## Selecting among crystals of space group P4/mmm that contain platinum by formation energy

The candidates are 12 crystals of space group P4/mmm that contain platinum, and the target is a formation energy of −0.150 eV/atom, within 0.008 eV/atom. Calculations with AM05 in VASP 6.6.1 treat them one at a time. The following table collects the volume per atom of each candidate from earlier calculations.

| candidate | volume per atom (Å³) |
|---|---|
| Pt2SiGe | 15.16 |
| TaAlPt2 | 14.98 |
| MnFe2PdPt2 | 13.56 |
| MnFe2CoPt2 | 12.84 |
| FePt3 | 14.20 |
| Fe2Ni5Pt | 11.25 |
| Al5PtW2 | 14.89 |
| MnFe2NiPt2 | 12.82 |
| TlPt5As | 16.37 |
| Mn2Ni5Pt | 11.41 |
| Mn2Pd5Pt | 14.24 |
| Co2Ni5Pt | 11.00 |

Earlier results for crystals of space group P4/mmm that contain platinum show that those with a larger volume per atom mostly have a lower formation energy, and this guides the choice of candidates. The first candidate is MnFe2NiPt2, with a formation energy of −0.114 eV/atom. The value is too high, which points to a larger volume per atom. The next candidate, MnFe2CoPt2 at 12.84 Å³, gives −0.128 eV/atom. A value that is too high calls for a larger volume per atom, so MnFe2PdPt2, whose volume per atom is 13.56 Å³, is calculated next, giving −0.146 eV/atom. The search therefore ends here, with this crystal as the one sought.